**Which of the crystals that contain carbon has the wanted band gap**

The task is to find, among 12 crystals that contain carbon, a crystal with a band gap of 1.32 eV, give or take 0.10 eV. We compute the candidates one by one with rVV10 in the unnamed plane-wave code.

Here is the formation energy of each candidate, taken from earlier calculations.

```
candidate    structure  formation energy (eV/atom)
Ga2CCl2          P-3m1                      −0.236
GeSnC2           P-6m2                       1.151
H3SeC4          P2_1/c                       0.077
Hf3Si4Ge4C3        R3m                       0.217
Mo3GeSnC3         P3m1                       0.346
GePb6C5           P3m1                       1.291
Si3Ge2SnC6       P-62m                       0.665
H2C10SO2F4         P-1                      −0.502
PH2C8SF3           P-1                      −0.363
H2SeC4N         P2_1/c                       0.093
TiSi2C3           P3m1                       0.374
H5C5SN3            P-1                      −0.050
```

Earlier results show a trend for crystals that contain carbon. A higher formation energy usually comes with a smaller band gap. We choose candidates with this in mind.

First candidate: GePb6C5, with 0.00 eV.

Since the result is too low, the next candidate has a lower formation energy: Si3Ge2SnC6, at 0.665 eV/atom, giving 1.20 eV.

Below target. TiSi2C3 has a lower formation energy, 0.374 eV/atom, and gives 0.00 eV.

TiSi2C3 goes the wrong way, against the rule of thumb. The formation energy alone does not decide the result. Since the result is too low, the next candidate has a lower formation energy: PH2C8SF3, at −0.363 eV/atom, giving 1.36 eV.

So PH2C8SF3 is the answer, with 1.36 eV. It took four runs.